# Screening of crystals that contain gallium for a wanted formation energy

Among 16 crystals that contain gallium, one with a formation energy of -0.615 eV/atom, within 0.070 eV/atom, is sought. The formation energy is calculated for one candidate after another with PBEsol in VASP.

The table below lists the volume per atom of the candidates as known from earlier calculations.

```
candidate   structure  volume per atom (Å³)
Al5Ga2N7          R3m                 10.74
Ga3SbAs2           Cm                 24.53
Ga2InSb3         P3m1                 30.60
GaBSbP            R3m                 17.85
Al3Ga2AsN4       Imm2                 12.74
Al3Ga2AsP4        R3m                 20.80
LiLu4GaS8       F-43m                 22.05
GaBSeO2          Ima2                 14.35
Ga4SbAs3           Cm                 24.11
AlGa2N3          C2/c                  9.05
AlGaSe3           R3c                 20.79
Al2GaPt2         P3m1                 15.94
ScGaBi2O6         R-3                 12.67
Ga3Bi2As         Imm2                 28.40
AlGa4BN6         P3m1                 10.33
Ga5SbAs4          R3m                 23.85
```

Earlier results for crystals that contain gallium indicate that a larger volume per atom mostly comes with a higher formation energy, and the candidates are chosen with this in mind. A formation energy of -0.243 eV/atom is obtained for the first candidate, Ga4SbAs3. Too high a value is obtained, so the search moves to a smaller volume per atom. For AlGaSe3, with 20.79 Å³, the result is -0.610 eV/atom. With this result, the search is concluded. This crystal meets the target.